## Selecting a crystal by band gap from crystals of space group P4_2/mnm

To find which of 10 crystals of space group P4_2/mnm has a band gap of 1.9 eV within 0.2 eV, I calculated the candidates one by one using SIESTA at the vdW-DF-cx level. The search draws on the known mean atomic mass of each candidate, given in this table.

```
candidate  mean atomic mass (u)
Ga3Fe                        66
TiO2                         27
ZnO                          41
Ga3Ru                        78
N                            14
Ga3Os                       100
CrO2                         28
GeO2                         35
SiO2                         20
HfO2                         70
```

Earlier results show a tendency among crystals of space group P4_2/mnm: a higher mean atomic mass mostly goes with a smaller band gap. This served as a guide for the choice.

A first calculation for SiO2 gave 5.0 eV.

To bring the value down, I chose Ga3Fe, whose mean atomic mass is higher at 66 u. Its result was 0.4 eV.

A straight line through the last two results put the target at a mean atomic mass of about 51 u. Of the remaining candidates, ZnO came nearest (41 u) and gave 1.0 eV.

As the result was below the target, the next candidate needed a lower mean atomic mass. CrO2, with 28 u, gave 0.0 eV.

CrO2 did not follow the expected trend, and its result lies further from the target. Factors other than the mean atomic mass evidently play a part. To bring the value up, I chose TiO2, whose mean atomic mass is lower at 27 u. Its result was 1.8 eV.

That places the crystal within the tolerance, and the search among the candidates ended there.